For ZrRe2 (P6_3/mmc), the share of Zr replaced by Ti is varied until the Debye temperature reaches 269.73 K within 0.80 K. All runs use PET-OMat-S in UPET. The set of permitted settings is limited to 25, 50, 75 and 100 %.

Starting at 100 %, the run returns 252.73 K. With the first run at an end of the range and its value too low, only one direction is left to explore. The workflow continues with 75 %: 260.68 K. The linear estimate from the last two runs is about 47 %. The run at 50 %, the closest available setting, gives 266.05 K. Drawing a straight line through the last two results puts the target near 33 %. The next run uses 25 % and gives 269.49 K. This value is close enough to the target, and the search stops here.